The biaxial strain in the (001) plane that gives Cu2O (Pn-3m) a chosen in-plane stress

This entry finds the biaxial strain in the (001) plane at which the in-plane stress of Cu2O (Pn-3m) reaches 0.65 GPa, within 0.06 GPa. Calculations with PBEsol in GPAW supply each value. Only the settings -1.5, -0.75, +0.75 and +1.5 % are available for this search.

The initial setting is -1.5 %, and the result is -0.61 GPa.

The value so far is too low. Since more stretching needs more tensile stress, the search moves to +0.75 %, which gives 0.30 GPa.

A linear estimate from the last two runs puts the target near +1.62 %. The run at +1.5 %, the closest setting available, gives 0.61 GPa.

The run at +1.5 % meets the target of 0.65 GPa with 0.61 GPa, after three runs in all.

The table below lists every run described above, in the order of execution.

| strain (%) | in-plane stress (GPa) |
|---|---|
| -1.5 | -0.61 |
| 0.75 | 0.30 |
| 1.5 | 0.61 |